We search 14 crystals of the WC type for one with a basal-plane thermal expansion coefficient at 300 K of 13 ×10⁻⁶/K, within 1 ×10⁻⁶/K, and calculate the basal-plane thermal expansion coefficient at 300 K with PBEsol in VASP for one candidate at a time. Earlier calculations give the Debye temperature for each candidate, as the table lists.

```
candidate  elastic Debye temperature (K)
TiS                               666.78
YTe                               267.10
AlAg                              302.60
WSi                               424.86
NbN                               784.52
RuMo                              463.11
TiSe                              486.97
TaC                               476.67
MoP                               604.31
CdPt                              240.99
TaN                               614.28
CuIr                              344.28
NbC                               551.56
WC                                654.25
```

The choice follows a trend from earlier results for crystals of the WC type: where the Debye temperature is higher, the basal-plane thermal expansion coefficient at 300 K is mostly smaller.

The search begins with TaN. Its basal-plane thermal expansion coefficient at 300 K is 4 ×10⁻⁶/K.

We are below the target and move to a lower Debye temperature: CuIr, at 344.28 K, yields 7 ×10⁻⁶/K.

The last value lies below the target, so the next candidate needs a lower Debye temperature. We choose CdPt (240.99 K), which gives 16 ×10⁻⁶/K.

A linear estimate from the last two results suggests a Debye temperature of roughly 275.42 K. The closest remaining candidate is YTe, with 267.10 K, whose calculation yielded 11 ×10⁻⁶/K.

After four runs, the search stops here. The results point to a Debye temperature between 240.99 K and 267.10 K for the wanted crystal, yet no untried candidate lies in that interval. The nearest value comes from YTe, with 11 ×10⁻⁶/K.